Our question: at what pressure does the Fermi velocity of Cd (hcp) reach 13.8 ×10⁵ m/s, within 0.1 ×10⁵ m/s? We answer it with PBEsol calculations in Quantum ESPRESSO. The answer must come from the settings we can actually run. Those are 0, 2, 4 and 8 GPa, and only those.

Our starting point is 8 GPa. There the value is 14.8 ×10⁵ m/s.

We started at the extreme setting. The value was too high. So we can only move in one direction, and 4 GPa comes next. It gives 14.5 ×10⁵ m/s.

We moved toward the target but stopped short. The next run is at 0 GPa, further on. The result is 13.8 ×10⁵ m/s.

That is within the tolerance, so the search ends.

All runs are collected in the following table. They appear in the order in which they were done.

```
pressure (GPa),mean Fermi velocity (×10⁵ m/s)
8,14.8
4,14.5
0,13.8
```